We search 10 gold-doped crystals for a gap between filled and empty levels of 0.84 eV, allowing a deviation of 0.03 eV. The calculations, one candidate at a time, use r2SCAN+D3(BJ)-ATM in the unnamed plane-wave code.

Before starting, we gather the distance to the site's neighbours of each candidate from earlier calculations in the following table.

```
candidate   crystal structure                      defect  mean distance to neighbours (Å)
CdSiAs2                 I-42d  Au-doped, cell of 40 atoms                           2.5438
BeO                  P4_2/mnm  Au-doped, cell of 64 atoms                           2.0858
Cu2ZnSnSe4                I-4  Au-doped, cell of 40 atoms                           2.5772
Cu2ZnSnS4                 I-4  Au-doped, cell of 32 atoms                           2.4170
Ca2SnO4                  Pbam  Au-doped, cell of 28 atoms                           2.1502
ZnCu2SiSe4                I-4  Au-doped, cell of 32 atoms                           2.5444
ZrO2                 P4_2/nmc  Au-doped, cell of 48 atoms                           2.0008
Mg5ZnO6                  Amm2  Au-doped, cell of 48 atoms                           2.2328
SrTiO3                 I4/mcm  Au-doped, cell of 40 atoms                           2.0387
Ta2O5                    Cmmm  Au-doped, cell of 28 atoms                           1.9747
```

For gold-doped crystals, earlier results suggest that a larger distance to the site's neighbours mostly goes with a smaller gap between filled and empty levels. This trend helps us decide which candidate to try next.

The calculation for Au-doped Cu2ZnSnSe4, our first candidate, yields 0.04 eV. That falls short of the target, so we move to Au-doped BeO, which has a smaller distance to the site's neighbours of 2.0858 Å. The calculation gives 0.61 eV. Since we are below the target, the next candidate should have a smaller distance to the site's neighbours. We choose Au-doped Ta2O5, whose distance to the site's neighbours is 1.9747 Å, and get 1.03 eV. From the last two results, a linear estimate gives a distance to the site's neighbours of roughly 2.0250 Å. Among the candidates left, Au-doped SrTiO3 is nearest with 2.0387 Å. The result is 0.00 eV. A straight line through the last two results puts the target at a distance to the site's neighbours of about 1.9865 Å. Of the candidates left, Au-doped ZrO2 is closest, at 2.0008 Å. It gives 0.85 eV. The search among the crystals is complete, since this one meets the target of 0.84 eV.